**Setting the volume per atom of Si2Ge2Sn (Cm) by varying the biaxial strain in the (100) plane**

This part of the report searches for the biaxial strain in the (100) plane that gives Si2Ge2Sn (Cm) a volume per atom of 23.367 Å³, within 0.050 Å³, based on calculations with PBEsol in GPAW 26.7.0. Only the settings -3, -2, -1 and 0 % were available for the runs.

A first run was made at 0 % and gave 23.732 Å³. It is known that stretching a crystal usually gives it more volume. As the current value was too high, this pointed towards -2 %, and that run returned 23.059 Å³.

From a linear estimate based on the last two runs, the target should be reached at about -1.1 %. Running at the nearest available setting, -1 %, gives 23.391 Å³. With 23.391 Å³ at -1 %, the target of 23.367 Å³ is met, and the search was completed in three runs.

The table below lists all of the runs described above, in the order in which they were carried out.

```json
[
  {"strain (%)": 0, "volume per atom (Å³)": 23.732},
  {"strain (%)": -2, "volume per atom (Å³)": 23.059},
  {"strain (%)": -1, "volume per atom (Å³)": 23.391}
]
```